## Ca (fcc): setting the volume per atom by pressure

Calculations in LAMMPS with MEAM are used here. They should find the pressure at which Ca (fcc) reaches a volume per atom of 41.4 Å³, within 0.3 Å³. Each run must use one of the listed settings. These are 0, 1, 2 and 4 GPa.

The first run, at 0 GPa, gives 43.4 Å³. Here the result is too high. It is known that pressure lowers the volume per atom. Following this, we try 2 GPa. It yields 39.8 Å³.

Draw a straight line through the last two results. It hits the target at about 1.1 GPa. We run the nearest setting, 1 GPa, and get 41.4 Å³. This is within the tolerance. The search ends.